This section identifies which of 8 films with (001) faces has an electron affinity of 1.6 eV, within 0.1 eV. We calculated candidates one by one with PBEsol in GPAW.

The candidates and their band gap, taken from earlier calculations, are given below.

```
candidate      crystal structure                    film  band gap (eV)
Sc2SnO5(001)                   –  10 Å, O at the surface            3.3
Na3SbSe4(001)              I-43m                  11.1 Å            1.2
Si(001)                     Cmcm         6.3 Å, H-capped            0.8
CaMgO4(001)               P2_1/c                   5.2 Å            3.2
BaCl2(001)                     –  9 Å, Cl at the surface            5.3
Sc2AlN3(001)              I4/mmm                   6.5 Å            0.7
ZrO2(001)                 rutile                   6.5 Å            4.0
GeO2(001)                 rutile                  11.6 Å            0.7
```

For films with (001) faces, earlier results show that the electron affinity is mostly smaller where the band gap is larger. The search made use of this.

Si(001) was calculated first. It gives 3.7 eV. The result exceeds the target. CaMgO4(001), with its larger band gap of 3.2 eV, gives 1.5 eV. This crystal meets the target of 1.6 eV, and the search ends.